At which biaxial strain in the (001) plane does the volume per atom of ZrHfNb2N4 (P2/m) come to 11.287 Å³, within 0.020 Å³? Calculations with PET-OMat-S, carried out in UPET, are used to answer this. Calculations can be carried out only at the following settings: -1.6, -0.8, 0, +0.8 and +1.6 %.

The first run, at -0.8 %, gives 11.368 Å³. The result so far is too high, and since stretching a crystal usually gives it more volume, the setting -1.6 % is the appropriate next step. It gives 11.281 Å³. The target is thus met within the tolerance, and the search concludes after two runs. An interpolation between the runs places the exact value of 11.287 Å³ at about -1.545 %.